## Which pressure gives Li2O (antifluorite) the wanted mean nearest-neighbour distance

For Li2O (antifluorite), we vary the pressure and calculate the mean nearest-neighbour distance with PET-OMAD-S in UPET until it meets 1.966 Å, within 0.003 Å. The search is limited to the settings 0, 2, 4 and 8 GPa.

At 0 GPa, the first calculation yields 1.983 Å. Because pressure usually brings the atoms closer together, a result that is too high points to 4 GPa as the next setting. That run gives 1.953 Å. From a linear estimate on the last two points, the target lies at about 2.3 GPa. The run at the nearest setting, 2 GPa, gives 1.967 Å. With the result inside the tolerance around the target of 1.966 Å, the search finishes after three runs.